To find which of 14 single layers has an effective hole mass of 0.191 mₑ within 0.040 mₑ, I calculated the effective hole mass for one candidate at a time with PBEsol in VASP 6.6.1.

Previous calculations have already provided the band gap of all candidates, as shown here:

| candidate | band gap (eV) |
|---|---|
| YTa2BiS4O4 | 1.735 |
| SrBiSe2F | 0.730 |
| HgSbSe3 | 0.557 |
| LiBiBr4 | 2.449 |
| ScTa2BiS4O4 | 1.817 |
| PbBrF | 2.958 |
| ZrHfTiSnS8 | 0.658 |
| Ga3H2N3 | 1.001 |
| Ga3As3H2 | 0.733 |
| ZrHf4Se10 | 0.381 |
| PdSe2 | 1.415 |
| B6Se2C3S | 0.847 |
| Ga3P2N | 1.233 |
| Sn6TeSe10S | 0.547 |

A rule of thumb from earlier work on single layers: where the band gap is larger, the effective hole mass is mostly larger. This guides the choice here.

For HgSbSe3, the first one tried, the effective hole mass is 0.261 mₑ. We are above the target, so I chose ZrHf4Se10, which has a smaller band gap (0.381 eV). The calculation gives 0.163 mₑ. So this crystal is the one, found after two runs.